For Mg2Sn (antifluorite), we searched for the pressure yielding a volume per atom of 24.644 Å³ within 0.100 Å³, with each run calculated at the PBEsol level in GPAW 26.7.0. Runs can be carried out only at 0, 0.5, 1 and 2 GPa, with no intermediate settings.

At 1 GPa, the initial run returns 24.909 Å³. So far the value is too high. It is known that pressure lowers the volume per atom, and the search therefore continues with 2 GPa, for which we obtain 24.420 Å³. The search ends without a setting inside the tolerance. The neighbouring settings 1 GPa and 2 GPa give results on either side of 24.644 Å³, and of these, 2 GPa is the closer, with 24.420 Å³. Linear interpolation between the two gives about 1.54 GPa for the target.